Searching films with (110) faces for a target electron affinity

We now ask which of 13 films with (110) faces has an electron affinity of 2.156 eV, within 0.100 eV, calculating the electron affinity for one candidate at a time with r2SCAN in VASP. Before these calculations were made, the crystal structures had been relaxed with a different method, PBEsol.

Earlier calculations provide the band gap for each of the candidates, and we collect these values in the table that follows.

| candidate | crystal structure | film | band gap (eV) |
|---|---|---|---|
| AlSb(110) | zinc blende | 19.6 Å | 0.844 |
| YbH2(110) | Pnma | 5.9 Å | 3.196 |
| NbGaO4(110) | C2/m | 7.2 Å | 4.032 |
| AgGaS2(110) | I-42d | 12.0 Å | 2.049 |
| Ti3Sn3Se2S10(110) | – | 8 Å, Se at the surface | 0.800 |
| ScAlN2(110) | P4/mmm | 12.9 Å | 1.608 |
| BN(110) | zinc blende | 19.1 Å | 3.140 |
| GaP(110) | zinc blende | 5.8 Å | 0.584 |
| ZnSnSbAs(110) | – | 9 Å, As at the surface | 0.447 |
| C(110) | diamond | 7.5 Å, H-capped | 2.579 |
| ZrGeTe4(110) | Cmc2_1 | 3.8 Å | 1.306 |
| MgO(110) | rock salt | 11.9 Å | 2.667 |
| InAs(110) | – | 11 Å, As at the surface | 1.000 |

For films with (110) faces, earlier results suggest that the band gap and the electron affinity tend to move in opposite directions: a larger band gap mostly comes with a smaller electron affinity. This helps us choose among the candidates. The first candidate is Ti3Sn3Se2S10(110), and the calculation gives an electron affinity of 5.484 eV. Since the result is too high, YbH2(110) comes next. Its band gap of 3.196 eV is larger. The calculation gives 1.478 eV. A linear estimate from the last two results places the target near a band gap of 2.790 eV. Among those left, MgO(110) comes closest with 2.667 eV, and the calculation gives 2.164 eV. With this result inside the tolerance, we have found the crystal we were looking for.